Objective: identify which of 14 crystals of space group R3m has a density of 3.4 g/cm³, within 0.3 g/cm³. The density is calculated for one candidate at a time with MACE-MPA-0 in MACE.

For guidance, the previously known mean atomic mass of each candidate is listed.

```
candidate   mean atomic mass (u)
Al4InSb4As                 78.47
Mg2ZnBeTe4                 79.18
YTaNi2Sn2                 104.11
Ga2Cd3O6                   52.06
Hg2AsCl                   127.89
Mg2SeS                     39.91
Mg4Te2SeS                  57.93
AlGaIn5N7                  54.92
Ta2Nb2SiC3                 76.48
Si6GeSn                    44.98
Sc2AlGa2N5                 32.64
GaBAsP                     46.61
Sc2GaPt8Sb                153.50
TiWSiC                     67.95
```

Among crystals of space group R3m, a higher mean atomic mass has mostly gone with a higher density in earlier results. The next candidate is chosen on this basis.

The search begins with YTaNi2Sn2, which gives 8.8 g/cm³. To lower the result, Si6GeSn is chosen, whose mean atomic mass is lower (44.98 u). Its value is 3.3 g/cm³. This crystal meets the criterion, which concludes the search.